Problem: which of 12 crystals of four elements has a Debye temperature of 179.2 K, within 20.0 K? The Debye temperature is calculated for one candidate at a time with PET-OMat-S in UPET.

Already available for each candidate is its mean atomic mass, as listed here.

```
candidate	structure	mean atomic mass (u)
FeRuSb2O6	R3	49.6
Ag2AuPdSn2	P4/nmm	126.1
YSc2AlN4	Cm	32.7
MgZnCd2Te4	Amm2	103.1
Sr7CaIn2Bi2	Fmm2	108.4
MoGeSnC	Pmm2	74.8
Pd2Sb2PI	P2_1	102.4
Ta6ZnBeGa2	Amm2	130.0
TaW3Si7Ge	Cm	83.5
Ti2TaNi3Ge3	Amm2	74.5
ZnHgTeS	R3m	106.4
Mg2CdHgTe4	Cm	109.0
```

Here we rely on earlier results for crystals of four elements, in which a higher mean atomic mass mostly goes together with a lower Debye temperature.

The first candidate is Ag2AuPdSn2, whose Debye temperature comes out as 146.7 K. To bring the value up, the next candidate has a lower mean atomic mass: Mg2CdHgTe4 (109.0 u). It returns 156.1 K. Drawing a straight line through the last two points suggests a mean atomic mass of roughly 67.0 u. We take Ti2TaNi3Ge3, with 74.5 u, and obtain 384.5 K. By a straight line through the two latest results, the target lies near a mean atomic mass of 105.5 u. Trying ZnHgTeS (106.4 u) gives 190.8 K. This is the crystal we were looking for, so the search ends.